### Finding the strain along [100] under uniaxial stress that gives Sr2HfTiO6 (P4/mmm) a target uniaxial stress

For Sr2HfTiO6 (P4/mmm), I need the strain along [100] under uniaxial stress that brings the uniaxial stress to -2.5 GPa, within 0.2 GPa. The runs use PET-OMat-S in UPET 0.3.1. Only -1, -0.5, +0.5 and +1 % can be computed, so I stay with those.

Starting point -0.5 %. Result: -1.2 GPa. So far the result is too high. I know that more stretching needs more tensile stress. That points to -1 %, and there I got -2.5 GPa. That meets the target of -2.5 GPa, and I end the search.